## Search over biaxial strain in the (010) plane for a target density of Si7Ge4Sn (Cm)

Which biaxial strain in the (010) plane gives Si7Ge4Sn (Cm) a density of 3.91 g/cm³ within 0.01 g/cm³? Calculations with r2SCAN in VASP answer this. Only -3, -2, -1 and 0 % can be used as settings for the runs.

The search begins at −3 %, with a result of 3.97 g/cm³.

Because stretching a crystal usually lowers its density, a value that is too high points to −2 % as the next setting. That run gives 3.91 g/cm³.

This meets the target within the tolerance, which ends the search.